This search goes through 11 crystals that contain gallium to find one with an elastic constant C12 of 149.31 GPa, within 5.00 GPa. The elastic constant C12 is calculated for one candidate at a time, using MACE-MPA-0 in MACE 0.3.16. For each candidate, the formation energy is already known from earlier calculations:

| candidate | formation energy (eV/atom) |
|---|---|
| Ga2CuPS2 (I-4m2) | -0.515 |
| GaCu2BiO4 (P-3m1) | -1.089 |
| LaAl2Ga5O12 (R3) | -2.408 |
| Ga5AsP2N2 (I-4m2) | -0.227 |
| Zn2GaPN4 (I-4) | -0.458 |
| Mn3Ga2Co6Si (I4/mmm) | -0.323 |
| Mg4GaRe (F-43m) | 0.574 |
| Al4Ga3Tl (R-3m) | 0.146 |
| GaBiSbAs (R3m) | 0.062 |
| SmGa2FeNi (I-4m2) | -0.402 |
| GaAu5P (P4/mmm) | 0.052 |

In earlier results for crystals that contain gallium, the crystals with a lower elastic constant C12 were mostly the ones with a higher formation energy, so we use the formation energy to guide the search.

The first candidate, GaBiSbAs, gives 32.32 GPa. That is too low. The next candidate, LaAl2Ga5O12, has a lower formation energy (-2.408 eV/atom) and gives 158.65 GPa. To bring the value down, we choose a crystal with a higher formation energy, namely Ga2CuPS2 (-0.515 eV/atom). The result is 33.13 GPa. The result is below the target, so we move to a lower formation energy and try GaCu2BiO4, at -1.089 eV/atom. It gives 81.88 GPa. After four runs, the search ends without a hit. The results and the search rule point to a formation energy between -2.408 eV/atom and -1.089 eV/atom for the crystal we are after, and no candidate left on the list sits there. Closest result: LaAl2Ga5O12, with 158.65 GPa.